# Search among films that contain silicon for a specified work function

To find which of 14 films that contain silicon reaches a work function of 4.58 eV (within 0.04 eV), candidates were run one by one with PBEsol in GPAW 26.7.0.

From earlier calculations, the mean nearest-neighbour distance of each candidate is:

```
candidate        crystal structure                    film  mean nearest-neighbour distance (Å)
Y2AlSi2(100)                  Immm                   8.1 Å                               2.6533
TaSi2(0001)                 P6_422                   6.6 Å                               2.5910
ZrBeSi(11-20)             P6_3/mmc                   3.7 Å                               2.3470
NbFeCoSi(110)                F-43m                   4.1 Å                               2.3592
NbWSi4(100)                   C2/m                   8.0 Å                               2.5515
PtIrSiGe(100)               Pmn2_1                  10.8 Å                               2.3970
SiGe2C(11-20)                 P3m1                   3.5 Å                               1.9497
Co3W2Si4(111)                    –   9 Å, W at the surface                               2.3076
TiSiGe(100)                   Fdd2                   6.1 Å                               2.5133
TaSiC2(11-20)               P6_3mc                   4.8 Å                               1.8792
SrSi2(110)                I4_1/amd                  10.9 Å                               2.5945
Ta2W3MoSi3(010)                  –  9 Å, Mo at the surface                               2.5097
Si2GeSnC2(100)                Imm2                   7.8 Å                               2.0117
CoRuSi2(001)                  P2_1                   4.6 Å                               2.3395
```

Among films that contain silicon, a larger mean nearest-neighbour distance has mostly gone with a smaller work function in earlier results, and the search uses this as a guide.

A first calculation for Ta2W3MoSi3(010) returns 4.21 eV.

The value is below target. A smaller mean nearest-neighbour distance should help, so Co3W2Si4(111) (mean nearest-neighbour distance 2.3076 Å) was run next and gives 4.36 eV.

Drawing a straight line through the last two points places the target near a mean nearest-neighbour distance of 2.0112 Å. Si2GeSnC2(100) (2.0117 Å) is nearest among those left and gives 4.61 eV.

The crystal meets the requirement, so no further candidates are checked. Total: three runs.